## Picking one of the crystals that contain titanium by its mean nearest-neighbour distance

We search 13 crystals that contain titanium for a mean nearest-neighbour distance of 1.719 Å. The tolerance is 0.020 Å. Candidates are calculated one at a time with SevenNet-l3i5 in SevenNet 0.13.0.

We already know the mean atomic mass of every candidate. It is listed below:

<table>
<tr><th>candidate</th><th>mean atomic mass (u)</th></tr>
<tr><td>HfTiSi2O8 (I-4m2)</td><td>34</td></tr>
<tr><td>HfTiTa2O8 (Cmmm)</td><td>60</td></tr>
<tr><td>ZrTiSn2O6 (Amm2)</td><td>47</td></tr>
<tr><td>Rb2KTi3P3Br6 (P-62m)</td><td>62</td></tr>
<tr><td>Ti2TaNbO8 (Pm)</td><td>41</td></tr>
<tr><td>Ti2NiPtSi4 (Pm)</td><td>58</td></tr>
<tr><td>ScTiAl2O6 (R3)</td><td>24</td></tr>
<tr><td>TiZnSeC (R3m)</td><td>51</td></tr>
<tr><td>Zr2Ti3N5 (C2/m)</td><td>40</td></tr>
<tr><td>Na2TiWO6 (R3)</td><td>37</td></tr>
<tr><td>HfTi3S7O (Amm2)</td><td>47</td></tr>
<tr><td>TiMo4N5 (R-3m)</td><td>50</td></tr>
<tr><td>Ba2HfTiO6 (P4/mmm)</td><td>60</td></tr>
</table>

Among crystals that contain titanium, a higher mean atomic mass mostly goes with a larger mean nearest-neighbour distance. Earlier results show this. It guides which candidate to try next. The first candidate is HfTiTa2O8. Its mean nearest-neighbour distance comes out as 2.030 Å. Too high. The next choice is ZrTiSn2O6, whose mean atomic mass is lower, at 47 u. Its result is 2.001 Å. The result is too high. HfTiSi2O8 has a lower mean atomic mass, namely 34 u. It comes out at 1.710 Å. This crystal is the one sought. The search took three runs.